The aim is to find the biaxial strain in the (010) plane at which the strain normal to the plane of Si2GeO6 (C2) reaches −0.279 %, to within 0.060 %. Calculations with MACE-MPA-0 in MACE are used for this. No settings other than -1.6, -0.8, +0.8 and +1.6 % are available for calculation.

Starting at −0.8 % gives 0.307 %.

Current value: too high. As a crystal that is stretched in a plane usually gets thinner across it, the search turns to +1.6 %, which returns −0.470 %.

A straight line through the last two runs reaches the target at about +1.01 %. The nearest available setting is +0.8 %, which gives −0.263 %.

This is within the tolerance, so the search ends.